## Finding the share of Al replaced by In that gives AlN (wurtzite) a chosen volume per atom

For AlN (wurtzite), we want the share of Al replaced by In that gives a volume per atom of 11.62 Å³ within 0.30 Å³. Calculations with PET-OMat-S in UPET settle this. The set of possible settings is limited to 0, 25, 50, 75 and 100 %.

Our first run is at 75 %. It yields 14.53 Å³. The result lies too high. A single run shows no direction, so we add one at 25 %, giving 11.81 Å³. This is within the tolerance, so the search ends here.